# Matching a target effective hole mass within a set of crystals that contain silicon

We want to find, among 8 crystals that contain silicon, one with an effective hole mass of 1.02 mₑ (within 0.03 mₑ). Each candidate is calculated in turn using TASK in GPAW 26.7.0. For the structures themselves, a relaxation with HSE06 was done first, and these calculations start from it.

The table below lists the band gap of each candidate, as known from earlier calculations.

| candidate | band gap (eV) |
|---|---|
| SiGe (P-6m2) | 1.004 |
| SiC (zinc blende) | 1.974 |
| ZrSiGeSnO8 (I-4m2) | 4.688 |
| Au2SiPbS4 (I222) | 2.688 |
| SrAu2SiS4 (I222) | 2.486 |
| CdSiP2 (I-42d) | 2.112 |
| CdCuAgSiTe4 (I-4) | 1.126 |
| CaAu2SiS4 (I222) | 2.698 |

For crystals that contain silicon, earlier results show that those with a larger band gap mostly have a larger effective hole mass. That helps decide which candidate to try next. The first candidate, ZrSiGeSnO8, gives 2.60 mₑ. Too high, so the next choice is SrAu2SiS4, whose band gap is smaller at 2.486 eV. The result is 0.66 mₑ. A straight line through the last two results puts the target at a band gap of about 2.895 eV. Of the remaining candidates, CaAu2SiS4 is closest, at 2.698 eV, and it gives 0.67 mₑ. At this point there is nothing left to try. The rule we used, together with the values already in hand, puts the band gap of the wanted crystal between 2.698 eV and 4.688 eV, with 1.02 mₑ as the aim. None of the untried candidates has a value in that range. For reference, CaAu2SiS4 came closest at 0.67 mₑ.